The aim was to find the biaxial strain in the (0001) plane at which TiMoGe2 (P-6m2) has a density of states near the Fermi level of 0.586 states/eV per atom, to within 0.006 states/eV per atom, using PBE calculations in Quantum ESPRESSO 7.5. Calculations are available only at 0, +0.8, +1.6 and +2.4 %, so the answer is limited to these settings.

We started at +1.6 %, which gives 0.667 states/eV per atom. Since the value is too high and one run cannot tell which way to go, we checked +2.4 % as well and found 0.694 states/eV per atom.

That step went the wrong way, so we moved to +0.8 %, on the other side, which gives 0.625 states/eV per atom. A linear estimate from the last two runs points to about -0.10 %. We used 0 %, as near to this as possible, and found 0.583 states/eV per atom. That is close enough to the target, 0.586 states/eV per atom, and the search stops here after four runs.